## Finding the biaxial strain in the (001) plane that gives MgZnO2 (P4/mmm) a wanted Debye temperature

We look for the biaxial strain in the (001) plane that brings the Debye temperature of MgZnO2 (P4/mmm) to 671 K, allowing a deviation of 3 K. The runs are PBEsol calculations carried out in Quantum ESPRESSO. Here the available settings are -1.2, 0, +1.2 and +2.4 %, and results exist for no others.

At 0 %, the first run gives a value of 665 K. The value is below the target, but one run alone does not show the direction, so we try +1.2 % next and obtain 651 K. Since the last step made things worse, we move to -1.2 % on the opposite side instead. The result is 678 K. Although 671 K falls between the results for the neighbouring settings -1.2 % and 0 %, neither of them comes within the tolerance, so the search ends without a match. Of the two, 0 % comes closest with 665 K, and interpolating linearly between them puts the target near -0.6 %.